The aim is to find the biaxial strain in the (001) plane at which the band gap of KMgF3 (cubic perovskite) reaches 7.91 eV, within 0.02 eV. Calculations with r2SCAN in Quantum ESPRESSO answer this. The geometries used here come from an earlier relaxation with PBEsol. Runs were possible only at the settings 0, +1, +2 and +3 %.

Run one is at 0 %, with a result of 8.25 eV. Since the first setting lies at one end of the range, a result that is too high leaves only one side open. The search moves to +2 %. This run gives 8.02 eV.

Fitting a straight line to the last two runs points to about +3.0 %. We take +3 % as the nearest option. The result is 7.91 eV. The result falls within the tolerance. In total, the search took three runs.